Among 13 films that contain tellurium, I searched for an ionisation energy of 6.0 eV within 0.1 eV, running PBEsol in VASP 6.6.1 for one candidate at a time.

For reference, here is the band gap of every candidate, taken from earlier calculations:

```
candidate,crystal structure,film,band gap (eV)
BiSbTe2S(010),Cm,8.4 Å,0.500
Cs2TeCl6(111),Fm-3m,6.0 Å,2.731
Ge3TeSeS(11-20),P3m1,5.9 Å,0.477
SnPb4Te3S2(11-20),R-3m,4.4 Å,1.217
GaAgTe2(110),I-42d,6.7 Å,0.784
ZnCdTe2(11-20),R3m,8.8 Å,1.621
HgTe(10-10),P3_121,14.3 Å,0.280
CdTe(110),–,"9 Å, Te at the surface",1.427
CdPbTe2(11-20),R-3m,4.4 Å,0.997
BeTe(110),zinc blende,9.9 Å,1.443
GeSn2Te2Se(11-20),P3m1,4.3 Å,0.759
Bi2TeO2(101),I4/mmm,11.3 Å,0.567
Pb2TeSe(110),P4mm,12.7 Å,0.613
```

Previous results for films that contain tellurium say that a larger band gap mostly means a higher ionisation energy, at least within this group. The search relies on that. I started with BeTe(110). Result: 5.3 eV. Too low. Moving to a larger band gap, I ran Cs2TeCl6(111) (band gap 2.731 eV) and got 6.0 eV. That is close enough to 6.0 eV to be within the tolerance, so this crystal is the one sought.